### MgZnCu (Imma): finding the biaxial strain in the (001) plane that gives the wanted density

The task: find the biaxial strain in the (001) plane at which MgZnCu (Imma) has a density of 5.63 g/cm³, within 0.01 g/cm³. We use PET-MAD-S 1.6 in UPET for each run. Keep the available settings in mind. They are -1.6, -0.8, 0, +0.8 and +1.6 %, and nothing in between.

First run: at 0 %, we get 5.74 g/cm³.

With the value too high, we look to what we know: stretching a crystal usually lowers its density. This points to +1.6 %, which gives 5.63 g/cm³. The search ends here, after two runs, since this result meets the target within the tolerance.